## Finding which of the crystals of space group Pmn2_1 reach a wanted band gap

The question is which of 11 crystals of space group Pmn2_1 has a band gap within 0.1 eV of 2.2 eV. Calculations with GLLB-SC in GPAW are made for one candidate after another. The structures were not relaxed at the level used here. They were relaxed beforehand with r2SCAN. Each candidate's mean atomic mass is already available. The values are given below.

| candidate | mean atomic mass (u) |
|---|---|
| AlInP2 | 50.9 |
| ZnCdTe2 | 108.2 |
| Al2AsP | 40.0 |
| InAlN2 | 42.5 |
| Zn3MoN4 | 43.5 |
| Si3Sn | 50.7 |
| Cd2SeS | 84.0 |
| CdAg2GeS4 | 66.1 |
| CdHgS2 | 94.3 |
| Cd3WN4 | 72.1 |
| In2AsP | 83.9 |

Earlier results for crystals of space group Pmn2_1 point to a relation between mean atomic mass and band gap. A higher mean atomic mass mostly comes with a smaller band gap. The search is guided by this relation.

1. The first candidate, Cd2SeS, gives 1.7 eV.
2. A result that is too low calls for a lower mean atomic mass. The candidate Cd3WN4 has 72.1 u. It yields 2.2 eV.

With this result, the target of 2.2 eV is met within the tolerance. The crystal sought has thus been found.